This section follows a search for the strain along [0001] under uniaxial stress that gives YCl3 (P6_3/m) a minimum direct gap of 5.358 eV, within 0.007 eV, the minimum direct gap being calculated with HSE06@PBE in GPAW. Before these calculations were made, the structures had been relaxed with a different method, r2SCAN. Only the settings -2.4, -1.6, -0.8 and 0 % are open to calculation, which means that the value in question has to be located within this fixed set.

At 0 %, the starting point, the result is 5.448 eV. The search began at an end of the available settings, where the result proved too high. With every remaining option on the opposite side, the natural next step was -0.8 %, and it produced 5.400 eV. A linear estimate from the last two results places the target at about -1.50 %, so the next run is made at -1.6 %, the closest setting available, and gives 5.355 eV. The value is within the tolerance, so the search stops at this point.